The pressure at which Hf2Ge (I4/mcm) reaches a set lattice parameter a

The lattice parameter a of Hf2Ge (I4/mcm) depends on the pressure. The aim is a value of 6.5013 Å, within 0.0060 Å. The runs use PBEsol in the unnamed plane-wave code. Calculations are available only at 0, 3, 6 and 9 GPa.

Run 1 is at 0 GPa and gives 6.5450 Å. A result that is too high calls for a change of setting. The change is chosen because pressure usually shortens the lattice parameters. 3 GPa is taken next. It yields 6.5006 Å. The result matches the target of 6.5013 Å within the tolerance. No further run is needed. The runs interpolate to about 2.95 GPa for a value of exactly 6.5013 Å.